The biaxial strain in the (001) plane is sought at which the in-plane stress of Te (Pm-3m) comes to 1.029 GPa, within 0.200 GPa. The in-plane stress is calculated with PET-MAD-S 1.6 in UPET. Only the settings -2, -1, +1 and +2 % are available for calculation.

First result, at -1 %, is -1.077 GPa. Result so far: too low. Known relation: more stretching needs more tensile stress. Next setting accordingly: +2 %. Value: 1.788 GPa. The linear estimate is about +1.2 %, and the nearest setting available is +1 %. It gives 0.950 GPa. This is within the tolerance, and the search ends.